This section describes a search over 12 crystals that contain barium. The target is a Young's modulus of 153 GPa, with a tolerance of 8 GPa, and each Young's modulus is computed with PET-OMat-S+D3(BJ) in UPET, one candidate at a time.

The candidates and their mean nearest-neighbour distance, as known from earlier calculations, are these:

```
candidate    structure  mean nearest-neighbour distance (Å)
Ba4Sb2O         I4/mmm                                 3.01
BaCaZr2O6       P4/mmm                                 2.24
BaPb2P2          P-3m1                                 2.86
BaTa2Nb2O11       R-3m                                 1.94
BaZr2PbO6       P4/mmm                                 2.26
BaNb2P2O11        R-3m                                 1.74
BaHfFe2O6           R3                                 2.06
BaSe3             C2/m                                 2.81
BaCl2            P-62m                                 3.15
BaSr2AsP          P4mm                                 2.97
Ba6GeO8          Fm-3m                                 2.39
KBaI3              R-3                                 3.42
```

In crystals that contain barium, as earlier results show, the Young's modulus mostly decreases as the mean nearest-neighbour distance becomes larger. This served as our guide in the search. For BaSr2AsP, the first candidate, the calculated Young's modulus is 12 GPa. The last result falls short, so we go to BaHfFe2O6, where the mean nearest-neighbour distance is smaller (2.06 Å). The calculation gives 158 GPa. The search stops at BaHfFe2O6, whose result of 158 GPa meets the target. It took two runs in all.